Calculations with r2SCAN in VASP 6.6.1 search 16 crystals that contain nitrogen for a band gap of 1.2 eV, within 0.1 eV, one candidate at a time. The known mean atomic mass of the candidates is collected in the following table.

<table>
<tr><th>candidate</th><th>structure</th><th>mean atomic mass (u)</th></tr>
<tr><td>Ga3As2N</td><td>I-4m2</td><td>62.17</td></tr>
<tr><td>TaRuCN</td><td>P3m1</td><td>77.01</td></tr>
<tr><td>Al5InP4N2</td><td>Pm</td><td>33.47</td></tr>
<tr><td>NaSeCN</td><td>R3m</td><td>31.99</td></tr>
<tr><td>AlB2N3</td><td>P-4m2</td><td>15.10</td></tr>
<tr><td>ScAl2N3</td><td>P3m1</td><td>23.49</td></tr>
<tr><td>Y2Sc3In3N8</td><td>Pm</td><td>48.07</td></tr>
<tr><td>MgZnC2N4</td><td>I2_12_12_1</td><td>21.22</td></tr>
<tr><td>Al3B3AsN5</td><td>Amm2</td><td>21.53</td></tr>
<tr><td>InBN2</td><td>P3m1</td><td>38.41</td></tr>
<tr><td>Y3Sc2InN6</td><td>Cm</td><td>46.29</td></tr>
<tr><td>HfTi3NbN5</td><td>I4mm</td><td>48.50</td></tr>
<tr><td>KNO2</td><td>Imm2</td><td>21.28</td></tr>
<tr><td>GaIn5N6</td><td>R3</td><td>60.66</td></tr>
<tr><td>Hf3Nb2MoN6</td><td>P-3m1</td><td>75.11</td></tr>
<tr><td>Ga4As2PN</td><td>I-4</td><td>59.21</td></tr>
</table>

For crystals that contain nitrogen, earlier results link a higher mean atomic mass to a smaller band gap in most cases, and the search relies on this link. A calculation for Ga4As2PN, the first candidate, yields 0.8 eV. To raise the result, the next candidate is HfTi3NbN5, whose mean atomic mass of 48.50 u is lower. It gives 0.0 eV. For HfTi3NbN5, the value moves the wrong way despite its mean atomic mass, which shows the limits of the rule of thumb. The search continues. Since the value is too low, the search moves to NaSeCN, whose mean atomic mass is lower at 31.99 u. Its result is 3.6 eV. A straight line through the last two results puts the target at a mean atomic mass of about 43.00 u. Of the candidates left, Y3Sc2InN6 comes nearest with 46.29 u, and it gives 0.9 eV. Too low, so we pick a crystal with a lower mean atomic mass. The choice is InBN2, at 38.41 u, which gives 1.2 eV. This crystal fits the target of 1.2 eV, and the search concludes after five runs in total.